Tuning the lattice parameter a of Ni2SbAs (P-6m2) by pressure

I want to know at what pressure the lattice parameter a of Ni2SbAs (P-6m2) comes to 3.77 Å, within 0.01 Å, and I determine this from PBE calculations run in VASP 6.6.1. I can run the calculation at 0, 2, 4 and 8 GPa and at no other setting.

My first setting was 0 GPa, which gives 3.82 Å.

It is known that pressure usually shortens the lattice parameters. The value I have is too high, so I stepped to 4 GPa on the appropriate side and obtained 3.78 Å.

This is close enough to the target of 3.77 Å, and the search ends after two runs.